Calculations with r2SCAN+D3(BJ)-ATM in the unnamed plane-wave code serve to find the biaxial strain in the (001) plane that brings the mean nearest-neighbour distance of SrCaTi2O6 (Amm2) to 2.002 Å, to within 0.001 Å. Calculations are available only at -3, -2, -1 and 0 %, so the answer must be chosen from these settings.

A first calculation at −1 % yields 2.010 Å.

The value so far is too high. Since stretching a crystal usually moves its atoms apart, the next run uses −2 %, which gives 2.002 Å. With this result inside the tolerance, the search stops.